The aim is to identify, among 10 crystals of the Cu3Au type, one whose elastic constant C11 equals 153.24 GPa within 10.00 GPa. Each candidate is calculated separately in CP2K 2026.2 using PBEsol.

The formation energy of each candidate is known from earlier calculations and is listed below.

| candidate | formation energy (eV/atom) |
|---|---|
| InCd3 | 0.030 |
| NbPt3 | -0.560 |
| AlNi3 | -0.451 |
| Cd3Mo | 0.358 |
| TiNi3 | -0.492 |
| TaPt3 | -0.594 |
| NbCd3 | 0.120 |
| TiAl3 | -0.381 |
| TiPd3 | -0.677 |
| TiPt3 | -0.905 |

The search is guided by earlier results for crystals of the Cu3Au type: in these, a higher formation energy is mostly accompanied by a lower elastic constant C11.

The initial calculation, for NbPt3, returns 398.66 GPa.

Too high, so Cd3Mo is tried next, with a higher formation energy of 0.358 eV/atom. Its result is 158.74 GPa.

The result is within the tolerance, and the search ends with this crystal.